### On the choice of pressure for a given minimum direct gap of BaCaTi2O6 (Pm)

The question addressed is which pressure brings the minimum direct gap of BaCaTi2O6 (Pm) to 2.07 eV, within 0.01 eV. Answers are obtained from PBEsol calculations carried out in VASP 6.6.1. Within this study, a crystal can be evaluated at 0, 4, 8 and 12 GPa only.

The initial setting is 0 GPa. This gives 2.27 eV. The first run lay at the limit of the available settings, and its value is too high. Of the settings left, 8 GPa is taken next. The result is 2.10 eV. The direction of the last step was correct, but its size was insufficient. At 12 GPa, further along, the result is 2.07 eV. With this result inside the tolerance, the search is complete after three runs.